## Searching over biaxial strain in the (001) plane for a target volume per atom in Sr2HfSnO6 (I4/m)

Our question: at what biaxial strain in the (001) plane does the volume per atom of Sr2HfSnO6 (I4/m) reach 13.0 Å³, within 0.1 Å³? We answer it with PBEsol calculations in VASP. The available settings are -3, -1.5, 0, +1.5 and +3 %. No values in between can be computed here.

We begin with a run at 0 %. It returns 13.3 Å³. So far the value is too high. Since stretching a crystal usually gives it more volume, the search moves to −3 %. That run gives 12.8 Å³. A linear estimate from the last two runs puts the target near −1.8 %. We take the closest setting we have, −1.5 %. The result is 13.1 Å³. That is within the tolerance, so the search ends.